A search was undertaken among 12 crystals of space group Cm for a Debye temperature of 446 K, within 9 K. Candidates are treated individually, with PBEsol in VASP 6.6.1.

The table below records the mean nearest-neighbour distance of the candidates, taken from earlier calculations.

```
candidate    mean nearest-neighbour distance (Å)
Al2Se2S                                     2.33
MgZn3O4                                     1.97
In2Se2S                                     2.54
Ga2Se2S                                     2.35
Mg2TeS                                      2.53
In2CdSnAs3P                                 2.57
Mg2SeS                                      2.48
Sc2GaInO6                                   2.00
Ca2Mg3CdSb4                                 2.92
Al2GaB3N6                                   1.67
Mg6SbAs3                                    2.68
Be3CdTe4                                    2.48
```

For crystals of space group Cm, a larger mean nearest-neighbour distance has mostly been accompanied by a lower Debye temperature in earlier results. This relation is used to direct the search.

The first candidate is Mg2TeS, whose Debye temperature comes out as 225 K. Because the result is too low, a candidate with a smaller mean nearest-neighbour distance followed, namely Al2Se2S with 2.33 Å. The calculated value is 278 K. Joining the last two results by a straight line gives a mean nearest-neighbour distance of about 1.70 Å for the target. Among those left, Al2GaB3N6 (1.67 Å) is nearest, and its result was 970 K. The last result is too high, so a crystal with a larger mean nearest-neighbour distance was taken next: Sc2GaInO6, with a mean nearest-neighbour distance of 2.00 Å. It gave 443 K. This crystal meets the requirement, and the search is accordingly closed.